**What strain along [0001] under uniaxial stress gives Ga4In3Sb4As3 (R3m) the density we want?**

The question here is which strain along [0001] under uniaxial stress brings the density of Ga4In3Sb4As3 (R3m) to 5.441 g/cm³, within 0.006 g/cm³. We answer it with MACE-MPA-0+D3(BJ) calculations in MACE. Only -1.5, 0, +1.5 and +3 % are available as settings for the runs.

We start at 0 % and get 5.521 g/cm³. The value so far is too high. Since stretching a crystal usually lowers its density, the next setting to try is +3 %, which gives 5.438 g/cm³. That is close enough, and the search ends. An interpolation between the runs suggests that exactly 5.441 g/cm³ would come at about +2.89 %.